Pressure and the maximum atomic spin moment of MnNi (CsCl type)

The aim was to find the pressure at which the maximum atomic spin moment of MnNi (CsCl type) reached 3.34 μB, within 0.01 μB. Each run was a PBEsol calculation in FLEUR. No runs were possible at settings other than 0, 5, 10, 15 and 20 GPa.

The first calculation was done at 5 GPa and gave 3.31 μB.

The result lay below the target, and a second point was needed to find the direction. At 10 GPa the value was 3.28 μB.

A straight line through the last two runs reached the target at about 0.0 GPa. The nearest available setting was 0 GPa, which gave 3.34 μB.

The result matched the target of 3.34 μB within the tolerance, and no further runs were made.